I want the share of Ga replaced by Al at which Ga3In5Sb5P3 (Pm) has a formation energy of -0.2446 eV/atom, to within 0.0020 eV/atom. The runs are r2SCAN calculations in VASP. Runs are possible at 0, 33.3, 66.7 and 100 % only, so I have to work with those points.

I start at 0 %, which gives -0.2271 eV/atom. The first run already sat at an end of the available settings and gave a value that is too high. Only one direction is left to try. I took 66.7 %, which gives -0.2575 eV/atom. From a straight line through the last two runs the target should lie at about 38 %. At 33.3 %, the closest I can use, I get -0.2452 eV/atom. That is within the tolerance, so I stop here after three runs.